### Selecting from crystals of space group I-4 that contain sulfur by their minimum direct gaps

This section searches 11 crystals of space group I-4 that contain sulfur for one with a minimum direct gap of 0.8 eV, to within 0.1 eV. Candidates are calculated one at a time with HSE06 in VASP. All structures entering these calculations had previously been relaxed with r2SCAN.

Each candidate's mean atomic mass is known from the outset and is listed below.

```
candidate   mean atomic mass (u)
Cu2ZnSnS4                     55
HfSnS4                        71
CuAgHgSnS4                    77
CuAg2PS4                      55
AlAg2BS4                      48
GaAsS4                        45
Li2CuPS4                      30
MgCu2SnS4                     50
AlAsS4                        38
HfZnCu2S4                     62
CuAu2PS4                      77
```

Earlier results for crystals of space group I-4 that contain sulfur indicate that a higher mean atomic mass mostly goes together with a smaller minimum direct gap. The choice of candidates was based on this.

The first calculation is made for Li2CuPS4 and gives 3.4 eV. As this is above the target, the next candidate is HfSnS4, whose mean atomic mass of 71 u is higher. Its calculation yields 2.7 eV. The value exceeds the target, and the search therefore moves to a higher mean atomic mass. For CuAgHgSnS4, with a mean atomic mass of 77 u, the result is 0.8 eV. The result agrees with the target of 0.8 eV within the tolerance, and the search among the crystals ends here.